### Biaxial strain in the (001) plane needed for a target band gap in RbCaInP2 (P-4m2)

Goal: find the biaxial strain in the (001) plane at which RbCaInP2 (P-4m2) has a band gap of 0.76 eV, within 0.01 eV. We use PBEsol calculations in Quantum ESPRESSO. Values are available at -2.4, -1.2, 0, +1.2 and +2.4 %. Other settings have no entries.

We start at 0 %. This gives 0.82 eV. Too high. A single run gives no direction, so we try +2.4 %. The result is 0.70 eV. By a straight line through the last two points, the target lies at about +1.2 %. Nearest setting: +1.2 %. Result: 0.76 eV. This is close enough to 0.76 eV. The search is complete.